At which strain along [001] under uniaxial stress does the transverse strain of Ni4SiGe3 (Pmn2_1) reach 0.4 %, within 0.1 %? We answer this with r2SCAN calculations in VASP. Settings available for runs: -3, -1.5, +1.5 and +3 %. Intermediate values are not covered.

A first run at −3 % yields 0.9 %.

The current result is too high, and a crystal that is stretched in one direction usually shrinks across it. The search therefore moves to +1.5 % and obtains −0.5 %.

From a linear estimate the target lies at about −1.4 %. Running at the nearest setting, −1.5 %, yields 0.5 %.

This matches the target of 0.4 % within tolerance. The search stops after three runs.